Using HSE06@PBE in GPAW, we calculate the minimum direct gap of 8 crystals that contain zinc one at a time until one reaches 3.92 eV, within 0.09 eV. Before these calculations, the crystal structures had been relaxed with PBEsol. For every candidate, the mean atomic mass is known in advance and is given in the following table.

| candidate | structure | mean atomic mass (u) |
|---|---|---|
| BaZn2AsP | P3m1 | 74.80 |
| MgZnO2 | Pmc2_1 | 30.42 |
| Zn2Be2Te3S | Cm | 70.46 |
| ZnSnBi2O6 | R3 | 69.80 |
| Mg2ZnCdS4 | Pm | 44.33 |
| ZnCd2S3 | I-4m2 | 64.40 |
| Zn3HgS4 | P-4m2 | 65.62 |
| ZnAg2SnS4 | I-4 | 66.01 |

The choice of candidates is guided by earlier results for crystals that contain zinc, in which a higher mean atomic mass usually came with a smaller minimum direct gap.

For Zn2Be2Te3S, the first candidate, the calculated minimum direct gap is 2.12 eV. Being below the target, this result leads us to Mg2ZnCdS4, which has a lower mean atomic mass of 44.33 u. The calculation returns 3.14 eV. Since the value is too low, we move to a crystal with a lower mean atomic mass, namely MgZnO2 at 30.42 u. Its result is 3.87 eV. Since this result falls within the tolerance, this is the crystal that was sought, found after three runs.